Among 11 crystals of space group P-3m1, a crystal with a mean nearest-neighbour distance of 1.8868 Å, within 0.0400 Å, is sought. Each candidate is calculated in turn with PBEsol using VASP 6.6.1. Known values of mean atomic mass for all candidates are given below.

| candidate | mean atomic mass (u) |
|---|---|
| Mg6Te5Se | 71.9 |
| MgHfCu2S4 | 57.3 |
| InAgSn2 | 115.0 |
| NbPbC2 | 81.0 |
| MoTe2O9 | 41.3 |
| Ti2InN3 | 42.1 |
| GePb2S3 | 97.2 |
| TiTaC | 80.3 |
| SrCa3Nb2O9 | 35.8 |
| Al3GaCu4O8 | 33.3 |
| NiCu2Ag | 73.4 |

Among crystals of space group P-3m1, those with a higher mean atomic mass have mostly had a larger mean nearest-neighbour distance in earlier results, and the search uses this as a guide.

The calculation for Ti2InN3, chosen first, gives a mean nearest-neighbour distance of 2.1562 Å. The result is too high. The next candidate, Al3GaCu4O8, has a lower mean atomic mass (33.3 u) and gives 1.8720 Å. This crystal therefore meets the criterion, and the search stops after two runs.